Among 9 crystals of four elements, we look for one with a band gap of 1.58 eV, to within 0.20 eV. Candidates are calculated one after another with evGW@r2SCAN in VASP 6.6.1. The geometries come from an earlier relaxation with HSE06.

The following table lists the mean atomic mass of the candidates, which is known beforehand.

| candidate | mean atomic mass (u) |
|---|---|
| Y2ScCu3O6 (C2/m) | 42.45 |
| Cd2Sn2AsP3 (C2) | 78.76 |
| LaAlCu2O4 (C2/m) | 44.62 |
| GaInAsP (Pmm2) | 72.61 |
| Y2ScAlO6 (C2/m) | 34.57 |
| Li8SiSnO8 (Amm2) | 18.35 |
| Mg3ZnSe2S2 (Pm) | 45.04 |
| MgBeGe2P4 (I-4) | 37.81 |
| BaCaTi2O6 (Pmm2) | 36.91 |

For crystals of four elements, earlier results indicate that the band gap is mostly smaller where the mean atomic mass is higher. The choice of candidates follows this trend. For Cd2Sn2AsP3, the first candidate, the calculated band gap is 0.85 eV. The value is below the target. The next candidate, GaInAsP, has a lower mean atomic mass of 72.61 u and yields 1.23 eV. Too low. Next is a crystal with a lower mean atomic mass, namely Mg3ZnSe2S2 (45.04 u), which gives 4.43 eV. After three runs, the search stops here. The rule and the results so far place the mean atomic mass of the wanted crystal between 45.04 u and 72.61 u. No untried candidate has a mean atomic mass in that range. The closest value came from GaInAsP, with 1.23 eV.